The band gap of crystals of space group P-4m2 and the choice of a suitable crystal

Using G0W0@PBE in VASP 6.6.1, the band gap is calculated for one candidate after another, in order to find which of 10 crystals of space group P-4m2 reaches 3.78 eV within 0.10 eV. The crystal structures had been relaxed with PBE before these calculations.

The candidates are listed below together with their known mean atomic mass.

```
candidate,mean atomic mass (u)
ZrHfO4,56
V2Co2SiSn,61
ScTaO4,48
ZrTiO4,34
Cd2TeSe,108
ZrHfSe4,98
Zr2HfSnO8,51
Al3BAs4,49
LaTaO4,64
YTaO4,56
```

The choice is guided by earlier results for crystals of space group P-4m2: where the mean atomic mass is higher, the band gap mostly takes a smaller value.

1. The search begins with Zr2HfSnO8. Its band gap is calculated to be 3.63 eV.
2. The result lies below the target. The next choice is therefore Al3BAs4, whose mean atomic mass of 49 u is lower. Its result is 1.52 eV.
3. Against the rule of thumb, the result for Al3BAs4 lies further from the target. Evidently the mean atomic mass does not account for everything, and the search goes on. Since the value is too low, a candidate with a lower mean atomic mass is chosen, namely ZrTiO4 (34 u). The calculation gives 3.78 eV.

This crystal is therefore the one sought, and the search ends.